**Screening of crystals of space group P-3m1 by lattice thermal conductivity at 300 K**

The lattice thermal conductivity at 300 K was to come to 7.31 W/(m K), within 0.40 W/(m K), for one of 10 crystals of space group P-3m1. The candidates were calculated singly with PBEsol in VASP.

The table below lists the transverse speed of sound of each candidate, taken from earlier calculations.

```
candidate,transverse speed of sound (km/s)
SrCd2P2,2.6
CaMg2N2,5.1
CdPb2Te2S,1.6
Sc2GaN3,4.7
Ca2MgTe3,2.4
CaMg2P2,4.3
BaMg2Sb2,2.4
Sc2AlN3,6.0
Sc2InN3,4.6
Sc2Ga3InN6,4.0
```

Previous results for crystals of space group P-3m1 indicated that the lattice thermal conductivity at 300 K mostly rose with the transverse speed of sound, those with a higher transverse speed of sound having a higher lattice thermal conductivity at 300 K. The search followed this.

The first candidate was CaMg2N2, with a lattice thermal conductivity at 300 K of 13.39 W/(m K). Since the value exceeded the target, Sc2Ga3InN6, with its lower transverse speed of sound of 4.0 km/s, was taken next, giving 6.21 W/(m K). By a straight line through the last two points, the target lay at a transverse speed of sound of about 4.2 km/s. Among the remaining candidates CaMg2P2 was nearest (4.3 km/s) and gave 7.50 W/(m K). That result was within the tolerance, and the search among the crystals ended with this one.